Among 12 crystals that contain molybdenum, the one with a mean nearest-neighbour distance of 1.92 Å, within 0.03 Å, was sought. The mean nearest-neighbour distance was calculated for one candidate at a time with PET-OMat-S in UPET.

The mean atomic mass of each candidate is already known and is listed below.

```
candidate            mean atomic mass (u)
TiAl2Mo (P4/mmm)                       49
Mo3Te (Fm-3m)                         104
TiMo (C2/m)                            72
Nb3W2Mo (P3m1)                        124
TiNbMo2 (Imm2)                         83
NbWMoC3 (P-6m2)                        68
TiMo2CN2 (P-3m1)                       47
Cr2MoPb6 (C222)                       160
Fe2MoB4 (Immm)                         36
Zr4Ti2NbMoSi8 (Cm)                     55
MnNi2PtMo4 (P4/mmm)                    94
Al9CdCoMo (P-6m2)                      43
```

For crystals that contain molybdenum, earlier results indicate that the mean nearest-neighbour distance is mostly larger where the mean atomic mass is higher. This was taken into account when the candidates were chosen.

The calculation for NbWMoC3, taken first, gave 2.21 Å. As the value exceeded the target, Fe2MoB4, whose mean atomic mass is lower at 36 u, was calculated next and gave 1.94 Å. With this, the sought crystal was found after two runs in total.